The share of Cr replaced by Fe needed for a set lattice parameter b of Cr3InCl4O4 (single layer)

At which share of Cr replaced by Fe does the lattice parameter b of Cr3InCl4O4 (single layer) reach 6.65 Å, within 0.01 Å? Answered by PBE calculations in the unnamed code. Settings other than 0, 33.3, 66.7 and 100 % cannot be run.

Beginning at 33.3 %: 6.68 Å.

The result is too high. To find the direction, a run at 0 % follows: 6.65 Å. The target of 6.65 Å is met within tolerance, so the search stops here.